Search over biaxial strain in the (0001) plane for a chosen maximum zone-centre phonon frequency without LO shift in ZnO (wurtzite)

The maximum zone-centre phonon frequency without LO shift of ZnO (wurtzite) is to be brought to 534.3 cm⁻¹, within 3.0 cm⁻¹, by adjusting the biaxial strain in the (0001) plane. Each setting is calculated with WC using SIESTA. Calculations are available only at the following settings: -3, -1.5, 0, +1.5 and +3 %.

A first calculation at -3 % gives 577.4 cm⁻¹.
The search proceeds to 0 % and obtains 546.9 cm⁻¹. This follows from the first run, made at the edge of the range, having returned too high a value, which left only one side to explore.
A linear estimate based on the last two runs gives about +1.2 %. Taking the nearest available setting, +1.5 %, the result is 533.8 cm⁻¹.
That is close enough to 534.3 cm⁻¹, and no further runs are made. In total three runs were needed.